### KYMgN2 (P-4m2): density controlled by pressure

We look for the pressure that brings the density of KYMgN2 (P-4m2) to 3.024 g/cm³, within 0.010 g/cm³, using PBEsol calculations in VASP. Runs are possible only at the following settings: 0, 1, 2, 3 and 4 GPa.

The search starts at 0 GPa, which gives 2.820 g/cm³. So far the value is too low, and pressure raises the density. Hence the next run uses 1 GPa. Result: 2.894 g/cm³. The last two runs give a linear estimate of about 2.8 GPa. At 3 GPa, the nearest available setting, the result is 3.024 g/cm³. That is within the tolerance. The search stops here, after three runs.

The table lists every run, in order of execution.

```
pressure (GPa),density (g/cm³)
0,2.820
1,2.894
3,3.024
```